Among 11 films that contain tellurium, we seek one whose electron affinity equals 3.07 eV within 0.04 eV, evaluating the candidates one after another with HSE06@PBE in GPAW 26.7.0. The crystal structures used here had been relaxed beforehand with a different method, PBEsol. The table below gives the band gap of each candidate, taken from earlier calculations.

| candidate | crystal structure | film | band gap (eV) |
|---|---|---|---|
| MgTe(11-20) | wurtzite | 11.4 Å | 3.440 |
| NaLiGa2Te4(100) | I-4 | 13.5 Å | 2.270 |
| GaAgTe2(110) | I-42d | 8.9 Å | 1.929 |
| RuTe2(010) | Pnnm | 6.4 Å | 0.343 |
| Ge3Sn3Te3SeS2(010) | Cm | 12.4 Å | 1.065 |
| Ge2SnPb3Te6(110) | – | 10 Å, Ge at the surface | 0.642 |
| Y2TeO6(10-11) | R-3 | 19.5 Å | 4.727 |
| ZnTe(10-10) | – | 11 Å, Te at the surface | 2.563 |
| ZnCdHgTe3(100) | Imm2 | 6.7 Å | 1.874 |
| Ge2TeS(010) | Cm | 6.0 Å | 1.008 |
| Pb3TeSe2(010) | P2_1/m | 8.8 Å | 1.381 |

Since earlier results for films that contain tellurium show a larger band gap mostly accompanying a smaller electron affinity, the search among them relied on this tendency.

The first calculation, for RuTe2(010), yields 4.75 eV. The result is above the target, so MgTe(11-20), with a larger band gap of 3.440 eV, is calculated next and gives 2.89 eV. To raise the result, we choose a crystal with a smaller band gap, ZnTe(10-10) at 2.563 eV, which gives 3.06 eV. This is the crystal that was sought, and the search ends here.